## Search over biaxial strain in the (001) plane for a chosen effective electron mass of K3TaO8 (I-42m)

I want to know at which biaxial strain in the (001) plane the effective electron mass of K3TaO8 (I-42m) reaches 1.513 mₑ, within 0.004 mₑ. I answer this with PBEsol calculations in the unnamed plane-wave code. The available runs cover -1.5, -0.75, 0, +0.75 and +1.5 % and nothing in between.

My first calculation is at 0 %. It gives 1.471 mₑ. The value is too low. With a single run I cannot tell the direction, so I make a second run at +0.75 %, which gives 1.462 mₑ. That moved away from the target. I switch to -0.75 %, on the other side, and get 1.493 mₑ. A straight line through the last two runs reaches the target at about -1.72 %. The nearest setting available is -1.5 %, which gives 1.514 mₑ. This lies close enough to the target of 1.513 mₑ, and I stopped after four runs.